**Maximum zone-centre phonon frequency without LO shift among crystals of space group Pmc2_1**

Goal: find, among 10 crystals of space group Pmc2_1, a crystal whose maximum zone-centre phonon frequency without LO shift is within 20 cm⁻¹ of 212 cm⁻¹. The maximum zone-centre phonon frequency without LO shift of each candidate is calculated separately with MACE-MPA-0 in MACE 0.3.16. The mean atomic mass of each candidate is known in advance:

```
candidate  mean atomic mass (u)
PdPtGe2                  111.69
MnFeB2                    33.10
ZrVSi2                    49.58
VPt2Si3                   87.56
ZrNbSi2                   60.08
LuNbO4                    55.31
ZrTaSi2                   82.09
SrSc2NbO6                 36.64
CrCoAs2                   65.19
AlBAsN                    31.68
```

Earlier results for crystals of space group Pmc2_1 show that those with a higher mean atomic mass mostly have a lower maximum zone-centre phonon frequency without LO shift. This guides the choice of candidates. For ZrTaSi2, the first candidate, the maximum zone-centre phonon frequency without LO shift comes out at 402 cm⁻¹. That is too high, so a crystal with a higher mean atomic mass comes next: PdPtGe2, with a mean atomic mass of 111.69 u. It gives 213 cm⁻¹. This is the crystal the search was looking for.